Which of the films that contain magnesium has the wanted work function

Among 13 films that contain magnesium, we look for a work function of 3.82 eV, within 0.05 eV. Calculations with PBEsol in GPAW handle one candidate at a time. Earlier calculations already give the mean nearest-neighbour distance of each candidate. The table below lists them.

```
candidate	crystal structure	film	mean nearest-neighbour distance (Å)
Mg3Cu2O5(001)	–	10 Å, Cu at the surface	2.11
Mg2Cu3Si(10-10)	P6_3/mmc	4.3 Å	2.52
MgZn2(001)	C2/c	9.7 Å	2.72
CaMgCuO3(001)	–	12 Å, Mg at the surface	2.02
Ca2MgAgSi2(11-20)	–	9 Å, Ag at the surface	2.70
Sr2Mg(10-10)	–	11 Å, Mg at the surface	3.67
MgPb(100)	Pmma	16.0 Å	3.18
MgAl2Cu(001)	–	7 Å, Al at the surface	2.48
MgBi(11-20)	WC type	7.3 Å	3.05
MgAl2B6(10-11)	–	12 Å, Mg at the surface	1.90
MgZr2Hf2Zn(110)	–	9 Å, Mg at the surface	2.85
Li2Mg3Au(10-10)	P-3m1	4.0 Å	2.79
LaMgTi2(111)	–	9 Å, Ti at the surface	2.94
```

Earlier results for films that contain magnesium show a pattern. Those with a larger mean nearest-neighbour distance mostly have a smaller work function. That helps steer the search. Starting with MgAl2Cu(001), we get 3.93 eV. This is above the target. A candidate with a larger mean nearest-neighbour distance should help, and Mg2Cu3Si(10-10) has one, at 2.52 Å. Its result is 3.94 eV. The guide misleads here. The result for Mg2Cu3Si(10-10) moved away from the target, showing that the mean nearest-neighbour distance is not everything. We keep going. A larger mean nearest-neighbour distance should lower the result. Candidate MgZn2(001) (2.72 Å) gives 3.78 eV. That makes this crystal the answer. It took three runs to find it.